**Which of the point defects in crystals that contain arsenic reaches a target defect formation energy**

To identify which of 14 point defects in crystals that contain arsenic has a defect formation energy of 2.2 eV within 0.1 eV, we calculate the candidates one at a time with PBEsol in VASP 6.6.1.

For each candidate, the maximum shift of a host atom is known from earlier calculations and appears in the table below.

```
candidate,crystal structure,defect,max. shift of a host atom (Å)
CdCoAs,P4/nmm,"As interstitial, cell of 25 atoms",1.16
AlGa5As3P3,Pmm2,"As vacancy (site 3 of 3), cell of 23 atoms",1.06
Al6GaAs6P,Cm,"Al vacancy (site 6 of 6), cell of 27 atoms",0.28
KSnAs,P6_3mc,"K vacancy, cell of 23 atoms",0.06
GaIn4As5,R3m,"As vacancy (site 2 of 5), cell of 29 atoms",0.45
NiRhAs,P4/nmm,"H interstitial, cell of 25 atoms",0.05
Al3GaAs2N2,R3m,"Al-on-Ga antisite, cell of 32 atoms",0.03
Ga2In4As3P3,Cm,"As-on-P antisite (site 3 of 3), cell of 24 atoms",0.06
Al3Tl3SbAs2P3,P31m,"As vacancy, cell of 35 atoms",0.98
Al2In2AsP3,Pm,"Al vacancy (next to 1 As and 3 P), cell of 31 atoms",2.16
Al2Ga2AsN3,Pm,"Al vacancy (3-fold site), cell of 31 atoms",0.75
Ga6SbAs3P2,P3m1,"As-on-P antisite (site 1 of 2), cell of 36 atoms",0.07
Ag3As,P6_3cm,"As vacancy, cell of 23 atoms",0.57
Li2AlAuAs2,R3m,"Li vacancy (4-fold site), cell of 23 atoms",0.32
```

Among point defects in crystals that contain arsenic, a larger maximum shift of a host atom mostly goes with a higher defect formation energy in earlier results. We use this trend to choose the next candidate.

A first calculation for the As vacancy in Ag3As gives 0.9 eV. Being below the target, this points to a crystal with a larger maximum shift of a host atom, and the As interstitial in CdCoAs, at 1.16 Å, yields 2.2 eV. With this result, the search finds the crystal that matches the target of 2.2 eV.